Target: an ionisation energy of 7.974 eV, within 0.100 eV. Candidates: 15 films with (001) faces. Method: PBEsol in GPAW, one candidate at a time. The following table gives the known mean nearest-neighbour distance of the candidates. All values are from earlier calculations.

| candidate | crystal structure | film | mean nearest-neighbour distance (Å) |
|---|---|---|---|
| Na3PS4(001) | I-43m | 10.4 Å | 2.345 |
| InI(001) | – | 12 Å, In at the surface | 3.189 |
| Na4ZnCdS4(001) | I222 | 16.3 Å | 2.542 |
| LiI(001) | rock salt | 14.8 Å | 2.888 |
| In3Au2I5(001) | – | 12 Å, Au at the surface | 2.901 |
| AlN(001) | rock salt | 8.1 Å | 2.016 |
| SnO2(001) | – | 8 Å, O at the surface | 2.016 |
| PbF2(001) | Pnma | 11.5 Å | 2.364 |
| CaMoO4(001) | I4_1/a | 5.7 Å | 1.852 |
| SiGeO4(001) | P-42_1m | 11.1 Å | 1.805 |
| SiO2(001) | rutile | 5.4 Å | 1.683 |
| PbS(001) | rock salt | 14.7 Å | 2.817 |
| Ta2O5(001) | C2/c | 8.0 Å | 1.846 |
| ZrSiO4(001) | I4_1/a | 7.8 Å | 1.741 |
| KTlCl2(001) | – | 12 Å, Tl at the surface | 3.042 |

Among films with (001) faces, a larger mean nearest-neighbour distance mostly goes with a lower ionisation energy. Earlier results show this, and the search uses it. Candidate 1 is ZrSiO4(001), with a result of 7.451 eV. This is too low. So a crystal with a smaller mean nearest-neighbour distance is next: SiO2(001), with 1.683 Å. It gives 7.982 eV. This is the crystal the search looked for.